Screening crystals that contain tantalum by formation energy

The goal is a formation energy of -0.5900 eV/atom, within 0.0500 eV/atom. There are 12 crystals that contain tantalum to choose from, and each is calculated with PET-MAD-S 1.6 in UPET only when needed.

The mean atomic mass of each candidate is already known and is listed below:

| candidate | structure | mean atomic mass (u) |
|---|---|---|
| TiTaCu2 | Heusler | 88.98 |
| TaNb3C4 | Pmm2 | 63.46 |
| ZrTaSi2 | R-3m | 82.09 |
| TaNbGa6 | C2/m | 86.52 |
| Ta2Nb2CN3 | Cmmm | 75.22 |
| TaIr2 | P6_422 | 188.46 |
| Ta2VCN2 | Amm2 | 75.48 |
| ZrTaGe2 | Immm | 104.36 |
| Ta2WGe6 | C222 | 109.06 |
| TaNb2 | cubic Laves | 122.25 |
| TiTaGe2 | P4mm | 93.52 |
| Ta2Nb3P5 | P-6m2 | 79.55 |

To pick the next candidate, we use a trend seen in earlier results for crystals that contain tantalum: a higher mean atomic mass mostly comes with a higher formation energy.

1. As a first candidate, TaNbGa6 gives -0.2813 eV/atom.
2. That is too high, so the next candidate should have a lower mean atomic mass: TaNb3C4, with 63.46 u. It gives -0.5967 eV/atom.

The search among the candidates therefore ends with this crystal, whose result lies within the tolerance.